Using VASP at the PBEsol level, we searched for the pressure giving YCl3 (P6_3/m) a lattice parameter a of 7.22 Å, within 0.01 Å. The settings open to us are limited to 0, 1, 2 and 3 GPa.

Starting at 0 GPa, we obtain 7.33 Å. Because pressure usually shortens the lattice parameters, a result that is too high calls for a move towards 2 GPa. That run gives 7.15 Å. Linearly, the target should lie near 1.2 GPa. The closest setting available is 1 GPa, and it gives 7.23 Å. That is within the tolerance of the target, so the search stops here.